The question in this part is which of 11 crystals of four elements has a minimum direct gap of 1.03 eV, within 0.03 eV, where the minimum direct gap is calculated for one candidate at a time with optB88-vdW in VASP. All calculations were done on structures that had previously been relaxed with rVV10. The table below lists the known mean atomic mass of all the candidates.

| candidate | structure | mean atomic mass (u) |
|---|---|---|
| MgHfGe2O5 | P3m1 | 47.6 |
| WMo3Te6Se2 | P3m1 | 116.3 |
| SiPbTeC | R3m | 93.7 |
| GeSb2Te3Se | R3m | 111.1 |
| W3MoTeSe7 | Cm | 110.7 |
| W3MoSe2S6 | P3m1 | 83.1 |
| Si4Sn4Te9S3 | P1 | 91.6 |
| YPbPI2 | P-6m2 | 116.2 |
| SnBiSbTe4 | R3m | 137.1 |
| GeSnTeSe | R3m | 99.5 |
| GeBiSbTe4 | R3m | 130.5 |

Since earlier results for crystals of four elements show that a higher mean atomic mass generally comes with a smaller minimum direct gap, this was used as a guide in the search.

Starting with W3MoSe2S6, the minimum direct gap comes out as 0.95 eV. The value is below the target, so the search moves to a candidate with a lower mean atomic mass. This is MgHfGe2O5, whose mean atomic mass is 47.6 u, and it gives 1.03 eV. That is within the tolerance, which identifies this crystal as the one being searched for.